### Looking through crystals of space group P4mm for the right maximum atomic spin moment

The aim here is to find, among 8 crystals of space group P4mm, one with a maximum atomic spin moment of 2.21 μB to within 0.07 μB. Each candidate gets its own PBE+D3(BJ) calculation in GPAW, one after the other.

Here is the density of states near the Fermi level of every candidate, as found in earlier calculations.

```
candidate  DOS within 0.2 eV of the Fermi level (states/eV per atom)
Fe2AsCl                                                         0.47
Fe2AsI                                                          0.57
Fe4Te3S                                                         0.67
Mn4Te3Se                                                        0.73
Fe2PBr                                                          0.63
Fe4Te3Se                                                        0.65
Fe4TeS3                                                         0.63
Cr4Te3Se                                                        0.75
```

We lean on earlier results for crystals of space group P4mm, in which a higher density of states near the Fermi level mostly goes together with a smaller maximum atomic spin moment.

1. The search opens with Fe4TeS3. Its maximum atomic spin moment is 0.18 μB.
2. Too low. Going to a lower density of states near the Fermi level, we tried Fe2AsCl (0.47 states/eV per atom) and got 2.29 μB.
3. That is too high, so we moved to a crystal with a higher density of states near the Fermi level: Fe2AsI, at 0.57 states/eV per atom. It gives 2.25 μB.

That matches the target of 2.21 μB, so this crystal is our answer and the search is done.